The aim is to find the share of O replaced by S at which the formation energy of Mg3ZnO4 (Cmmm) equals -1.7963 eV/atom to within 0.0600 eV/atom. Calculations were performed with BLYP+D3 in SIESTA 5.4.2. Calculations are available only at 0, 25, 50 and 100 %.

The first run, at 100 %, gives -1.5300 eV/atom. A value that is too high at the very end of the range leaves only the settings on one side to be tried, and the search accordingly moved to 50 %, where the result was -1.8079 eV/atom.

The deviation from the target of -1.7963 eV/atom is within the tolerance, and the search ends after two runs. An interpolation between the runs gives about 52.1 % as the setting for exactly -1.7963 eV/atom.